## A wanted ionisation energy and where to find it among films with (100) faces

The question is which of 15 films with (100) faces has an ionisation energy of 5.517 eV within 0.080 eV. To answer it, we calculate the ionisation energy with PBE in VASP, taking the candidates one by one.

The following table summarises the band gap for all candidates, as obtained in earlier calculations.

```
candidate            crystal structure                    film  band gap (eV)
GeO2(100)                       rutile                   4.5 Å           2.50
Si3Sn(100)                        Pmma         4.0 Å, H-capped           1.34
Na2MgZnSb2(100)                      –  9 Å, Mg at the surface           0.32
MgBe2Pb2S5(100)                   C2/m                  19.3 Å           0.51
BeO(100)                      P4_2/mnm                   4.6 Å           5.37
InAuAsCl(100)                   Pmn2_1                   8.1 Å           0.60
Al3SbAs2(100)                    I-4m2                   8.3 Å           0.81
Sr3Cd3Ge3Te8S4(100)                  –  13 Å, S at the surface           0.80
Al3AsP2(100)                    Pmn2_1                   7.9 Å           1.34
In2AsP(100)                     Pmn2_1                   6.4 Å           0.64
NaCuO2(100)                       C2/m                  11.5 Å           0.35
MnCdS2(100)                     Pmn2_1                   4.1 Å           1.01
In4SeS5(100)                        C2                   9.7 Å           0.82
Ga2SbP(100)                     Pmn2_1                   6.2 Å           0.66
Cd2Sn3O8(100)                     C2/m                  10.6 Å           1.51
```

Our choice is guided by earlier results for films with (100) faces, in which a larger band gap mostly went along with a higher ionisation energy.

Our first choice is Na2MgZnSb2(100), for which we obtain 3.436 eV.

To raise the result, a candidate with a larger band gap is selected: GeO2(100) (2.50 eV), giving 8.578 eV.

As the last result is too high, we pick NaCuO2(100), whose band gap of 0.35 eV is smaller, and find 5.506 eV.

With this result inside the tolerance, we have found the crystal we were looking for.